Which biaxial strain in the (010) plane gives FeNiPdPt (Pmmm) a Fermi velocity of 3.024 ×10⁵ m/s, within 0.010 ×10⁵ m/s? Runs with WC in FLEUR settle it. Relaxation of the structures had been done earlier, with PBE. Calculations are limited to the settings -3.6, -2.4, -1.2 and 0 %.

A first calculation at 0 % yields 3.227 ×10⁵ m/s.
The first run used an end setting of the range and its result was too high, so only settings on one side remain. The next is -1.2 %, which gives 3.182 ×10⁵ m/s.
The change helped but was not enough. At -3.6 %, further along, the result is 3.020 ×10⁵ m/s.
That meets the target 3.024 ×10⁵ m/s within the tolerance. Search complete after three runs.